The target is a Fermi velocity of 6.834 ×10⁵ m/s for Si2GeC (R3m), with a tolerance of 0.040 ×10⁵ m/s. The strain along [0001] under uniaxial stress is varied, and each setting is calculated with PBE in GPAW. Only the values -0.5, 0, +0.5 and +1 % can be sampled in the calculations.

The search begins at 0 %, which gives 6.096 ×10⁵ m/s. This is too low. One run does not show which way to go, so a second run is made at -0.5 %. It gives 5.938 ×10⁵ m/s.

The step was in the wrong direction. Going the other way, to +1 %, gives 6.827 ×10⁵ m/s. This meets the target of 6.834 ×10⁵ m/s within the tolerance. The search ends.